Here we look for a crystal with a Young's modulus of 157.83 GPa, within 8.00 GPa, among 10 crystals of space group I4/mmm. One candidate at a time is calculated with SevenNet-0 using SevenNet.

Here is the mean nearest-neighbour distance of every candidate, taken from earlier calculations:

| candidate | mean nearest-neighbour distance (Å) |
|---|---|
| Ba4Zr2TiNbO12 | 2.230 |
| Bi2SeO2 | 2.537 |
| CsRb3I2Br2 | 3.627 |
| MnAl4Pt | 2.517 |
| AlIn4N5 | 2.229 |
| Ni5Au3 | 2.641 |
| Mg6HgO7 | 2.097 |
| TiAu8 | 2.882 |
| Mg6ZnO7 | 2.124 |
| Cs2Sn2BrCl5 | 3.062 |

What do earlier results for crystals of space group I4/mmm tell us? Mostly, a larger mean nearest-neighbour distance goes together with a lower Young's modulus, and we will let this guide the choice.

1. As a first try, Cs2Sn2BrCl5 gives 18.19 GPa.
2. That falls short, so the next candidate is Ba4Zr2TiNbO12, with a smaller mean nearest-neighbour distance of 2.230 Å. Its result is 208.52 GPa.
3. Using a straight line through the two latest results, the estimate is a mean nearest-neighbour distance of about 2.452 Å. Of the candidates left, MnAl4Pt (2.517 Å) is closest, and its result is 90.26 GPa.

After three runs, it is time to take stock. The rule behind the search, together with the results we have, places the wanted mean nearest-neighbour distance between 2.230 Å and 2.517 Å. No candidate that is still untried lies in that range. Of everything computed, Ba4Zr2TiNbO12 came nearest, at 208.52 GPa.